### Searching crystals of space group Pmn2_1 for a wanted minimum direct gap

Our aim was to find a candidate among 9 crystals of space group Pmn2_1 with a minimum direct gap within 0.100 eV of 3.762 eV. The calculations were done one crystal at a time in GPAW with HSE06@PBE. Before these calculations, the crystal structures had been relaxed with r2SCAN. We already have the mean atomic mass for all candidates. It is given in the following table.

```
candidate  mean atomic mass (u)
InBAsP                    57.88
ZrGeO4                    37.98
ZnCdTe2                  108.25
InHO2                     36.96
Mg2GaAgS4                 44.31
GaInSeS                   73.89
AlBAs2                    46.91
LuHO2                     51.99
GaAgHg2S4                 88.38
```

To pick candidates, we used a trend from earlier results for crystals of space group Pmn2_1. There, a higher mean atomic mass mostly comes with a smaller minimum direct gap.

1. We started with AlBAs2, which gives 1.173 eV.
2. Since this is too low, the next candidate should have a lower mean atomic mass. We chose ZrGeO4 (37.98 u) and got 3.816 eV.

That is close enough, so this is the one.